**Finding the biaxial strain in the (001) plane that gives GaAlN2 (P-4m2) a target band gap**

The task is to find the biaxial strain in the (001) plane at which GaAlN2 (P-4m2) has a band gap of 2.980 eV, within 0.007 eV. Calculations with LDA in GPAW provide the answer. Only the settings -2, -1, 0, +1 and +2 % are available for runs.

The search begins at 0 %, which gives 2.961 eV. Too low, and with only one point you cannot tell the direction. The next run, at +1 %, gives 2.925 eV. Wrong direction: the next run, at −1 %, lies on the other side and gives 2.996 eV. The target of 2.980 eV lies between the results for −1 % and 0 %, which are neighbours among the available settings. Neither result falls within the tolerance, so the search ends without a match. The closest is −1 % with 2.996 eV, and linear interpolation puts the target at about −0.5 %.